Which biaxial strain in the (0001) plane brings the mean nearest-neighbour distance of Al5As2P3 (R3m) to 2.4003 Å, give or take 0.0020 Å? The answer comes from PBEsol calculations in VASP. At present, the runs are limited to 0, +1.5, +3 and +4.5 %.

A first calculation at +3 % yields 2.4040 Å. So far the result is too high, and stretching a crystal usually moves its atoms apart. This points to 0 % as the next setting. It gives 2.3861 Å. Results at 0 % and +3 % lie on either side of the target, so +1.5 %, lying between them, is next. It gives 2.3962 Å. The search ends without a match. Results for the neighbouring settings +1.5 % and +3 % enclose the target of 2.4003 Å, yet both fall outside the tolerance. Of the two, +3 % comes closest, at 2.4040 Å. Linear interpolation places the target at about +2.3 %.